## HfC (rock salt): adjusting the biaxial strain in the (110) plane to set the mean nearest-neighbour distance

To find the biaxial strain in the (110) plane at which HfC (rock salt) has a mean nearest-neighbour distance of 2.313 Å (within 0.001 Å), I ran optB88-vdW calculations in SIESTA. Runs are restricted to the following settings: -1, -0.5, 0, +0.5 and +1 %.

I started at 0 %, which gives 2.325 Å.

So far the value is too high. The next setting follows from the fact that stretching a crystal usually moves its atoms apart, which points to -1 %. Its result is 2.301 Å.

From the last two runs, a linear estimate lands at about -0.50 %. At -0.5 %, the closest setting available, the result is 2.313 Å.

This is close enough to 2.313 Å, and the search ends after three runs.